## Dependence of the density of ZrHfO4 (P-4m2) on strain along [110] under uniaxial stress

Calculations with PET-OMat-S in UPET 0.3.1 are used to find the strain along [110] under uniaxial stress that gives ZrHfO4 (P-4m2) a density of 7.92 g/cm³, with a tolerance of 0.01 g/cm³. Runs are available at 0, +1.2, +2.4 and +3.6 % and at no intermediate or further settings.

The run at 0 % is the first and gives 8.10 g/cm³. So far the result is too high. From physics, stretching a crystal usually lowers its density. Accordingly, +2.4 % was run next, and it gave 7.98 g/cm³.

The straight line through the two most recent results crosses the target at about +3.6 %. At +3.6 %, the nearest setting available, the result is 7.92 g/cm³. This is within the tolerance, so the search ends after three runs.